Screening crystals that contain germanium for a target Young's modulus

The question is which of 11 crystals that contain germanium reaches a Young's modulus of 49.55 GPa, within 8.00 GPa. Candidates are calculated one after another using MACE-MPA-0 in MACE 0.3.16. Each candidate and its volume per atom, computed earlier:

```
candidate,volume per atom (Å³)
Pt4SiGe (C2/m),15.809
CoNi3SiGe3 (Pm),13.126
Pt2Ir2SiGe3 (Pm),15.924
Si4GeSnC2 (Pm),16.787
HfAl2GeO6 (P4/mmm),9.982
SiGe (P3m1),21.741
TiRu2Ge (P4/mmm),14.107
CdGeP2 (I-42d),23.202
CoNiSiGe (Pmn2_1),12.560
GeSn2S3 (P-3m1),23.405
Ge3SnPb3C (Amm2),27.617
```

For crystals that contain germanium, earlier calculations found a lower Young's modulus mostly where the volume per atom is larger. The next candidate is picked on that basis. The first candidate is Pt4SiGe. Its Young's modulus comes out as 95.58 GPa. That is too high, so the next candidate should have a larger volume per atom: Si4GeSnC2, with 16.787 Å³, which gives 109.29 GPa. The result for Si4GeSnC2 moved away from the target, against the rule of thumb, so the volume per atom is not all that counts. The search goes on. Since the value is too high, CdGeP2 is tried next for its larger volume per atom of 23.202 Å³. It gives 62.44 GPa. Following a straight line through the last two results, a volume per atom of about 24.967 Å³ should fit. GeSn2S3, with 23.405 Å³, is the nearest remaining and gives 63.95 GPa. Against the rule of thumb, GeSn2S3 moved the result away from the target. So the volume per atom is not the only factor. Searching on. Since the value is too high, Ge3SnPb3C is tried next for its larger volume per atom of 27.617 Å³. It gives 46.05 GPa. This is the crystal sought, and the search ends.